Problem: find the share of Te replaced by Se at which the volume per atom of CdTe (zinc blende) reaches 32.9 Å³ within 0.3 Å³. The volume per atom is calculated with LDA in VASP. Only the settings 0, 25, 50, 75 and 100 % can be computed.

Starting at 50 %, the result is 30.1 Å³. Too low. With one point the direction is undetermined, so the next run is at 100 %: 27.3 Å³. From the last two runs a linear estimate gives about 0 %, so the next run is at 0 %, the nearest setting to it. It returns 33.1 Å³. The deviation from 32.9 Å³ is within the tolerance. The search is complete after three runs.